### Tuning the lattice parameter a of NbC (rock salt) by pressure

We look for the pressure that brings the lattice parameter a of NbC (rock salt) to 4.441 Å, to within 0.002 Å, with r2SCAN calculations run in the unnamed plane-wave code. Runs can be done only at 0, 2.5, 5, 7.5 and 10 GPa.

The first run, at 0 GPa, gives 4.482 Å. The current result is too high. Because pressure usually shortens the lattice parameters, the step goes to 2.5 GPa. It gives 4.470 Å. A straight line through the last two results points to roughly 8.5 GPa. We take 7.5 GPa, the nearest setting available, and get 4.448 Å. A linear estimate based on the last two runs gives about 9.1 GPa. The closest setting available is 10 GPa, with 4.437 Å. Result: no suitable setting. The target 4.441 Å falls between the results of the adjacent settings 7.5 GPa and 10 GPa, both outside the tolerance. Best is 10 GPa, with 4.437 Å, and a linear estimate gives about 9.1 GPa.